Calculations with optB88-vdW (VASP 6.6.1) were used to establish which biaxial strain in the (001) plane brings the mean nearest-neighbour distance of TaNbRu2 (P4/mmm) to 2.7347 Å, with a tolerance of 0.0008 Å. Runs are restricted to -1.6, -0.8, 0, +0.8 and +1.6 %.

The first run, at 0 %, gives 2.7243 Å. It is known that stretching a crystal usually moves its atoms apart. With the current value too low, +1.6 % is chosen next and yields 2.7344 Å. The result meets the target of 2.7347 Å within the tolerance, which ends the search.